At which strain along [0001] under uniaxial stress does the effective hole mass of GaAlP2 (P3m1) reach 0.370 mₑ, within 0.020 mₑ? Calculations with PBE in VASP 6.6.1 answer this. Calculations can be done at -1.6, -0.8, 0, +0.8 and +1.6 % and at no other setting.

The first value, obtained at +0.8 %, is 0.309 mₑ. With the value too low and the direction unknown after one run, the next run is at +1.6 %. It yields 0.303 mₑ. The direction of the last step was wrong. A run on the other side, at -0.8 %, gives 0.335 mₑ. Moving in the same direction, since the last step did not go far enough, the next run at -1.6 % yields 0.423 mₑ. Both -1.6 % and -0.8 % miss 0.370 mₑ, although the target lies between their results and no setting exists between them. The best available choice is -0.8 %, which gives 0.335 mₑ. A linear estimate puts the crossing near -1.12 %.